It is asked which of 13 crystals that contain niobium has a maximum zone-centre phonon frequency without LO shift of 781.9 cm⁻¹, within 20.0 cm⁻¹. The maximum zone-centre phonon frequency without LO shift is calculated with PET-OMat-S in UPET for one candidate at a time.

The volume per atom of each candidate is known from earlier calculations and is listed in the table below.

```
candidate           volume per atom (Å³)
TaNbCo4 (R-3m)                      12.6
TaNb3Sb2As2 (Pmm2)                  19.7
NbWSi4 (Amm2)                       14.5
Hf2NbAlO8 (I-4)                     10.8
NbCo2Rh (P4/mmm)                    13.1
CaNbCrPbO6 (F-43m)                  12.7
Sr2NbSbO6 (P4/mmm)                  14.7
NbW (Cmmm)                          17.1
Nb3Ru3CN5 (P4mm)                    10.5
K2TaNbO6 (P4/mmm)                   13.2
NbPtIrMo5 (Pmm2)                    15.9
TaNbAl2O8 (Cm)                      12.2
TaNb3Co8 (R3m)                      12.6
```

The choice is guided by a trend seen in earlier results for crystals that contain niobium: among them, a larger volume per atom mostly goes with a lower maximum zone-centre phonon frequency without LO shift. The first candidate is NbWSi4, for which a maximum zone-centre phonon frequency without LO shift of 373.6 cm⁻¹ is obtained. This result is too low, so a crystal with a smaller volume per atom is taken next: Hf2NbAlO8, with a volume per atom of 10.8 Å³. It gives 781.4 cm⁻¹. The target of 781.9 cm⁻¹ is met within the tolerance, and the search among the crystals ends here.